Target: a volume per atom of 14.72 Å³ for HfWO5 (Pmn2_1), within 0.04 Å³, reached by adjusting the biaxial strain in the (010) plane. Each run is a PBE calculation in VASP 6.6.1. The available settings are limited to -2, -1, 0, +1 and +2 %.

The first run is made at -2 %. Result: 14.09 Å³. So far the result is too low. It is known that stretching a crystal usually gives it more volume. The next setting was therefore 0 %, which gave 14.53 Å³. A straight line through the two latest results meets the target at about +0.9 %. The setting +1 % is taken as nearest and gives 14.74 Å³. This is within the tolerance of the target, and the search ends.

A summary of every run is given below, in the order of execution.

```
strain (%)	volume per atom (Å³)
-2	14.09
0	14.53
1	14.74
```